**Screening films with (110) faces for a target surface energy**

One candidate at a time, the surface energy of 12 films with (110) faces is calculated with PET-OMat-S in UPET until one lies within 0.100 J/m² of 0.950 J/m². Earlier calculations give the mean nearest-neighbour distance of each candidate, as listed below.

| candidate | crystal structure | film | mean nearest-neighbour distance (Å) |
|---|---|---|---|
| SnSeS(110) | I4_1md | 10.6 Å | 2.5953 |
| YNbPd(110) | I4mm | 11.4 Å | 2.8048 |
| CdAuSb(110) | half-Heusler | 9.4 Å | 2.8274 |
| FeRh(110) | CsCl type | 10.6 Å | 2.5625 |
| FeB(110) | I4_1/amd | 6.2 Å | 1.9217 |
| GeSnSb2(110) | I-42d | 8.6 Å | 2.8448 |
| RbKIBr(110) | P4/mmm | 3.5 Å | 3.5440 |
| LaPtGe(110) | I4_1md | 7.6 Å | 2.6750 |
| InN(110) | zinc blende | 10.7 Å | 2.1472 |
| ScN(110) | rock salt | 7.9 Å | 2.1597 |
| WMo3(110) | P4/mmm | 6.7 Å | 2.6700 |
| Y2ZnPt(110) | P4/mmm | 7.5 Å | 2.9590 |

In earlier results for films with (110) faces, the surface energy is mostly lower where the mean nearest-neighbour distance is larger. This is used to choose the next candidate.

The first candidate is ScN(110), with a surface energy of 2.752 J/m². Since the result is above the target, the next candidate has a larger mean nearest-neighbour distance. The choice is Y2ZnPt(110) (2.9590 Å), which gives 0.971 J/m². That value lies close enough to 0.950 J/m², and this crystal ends the search after two runs.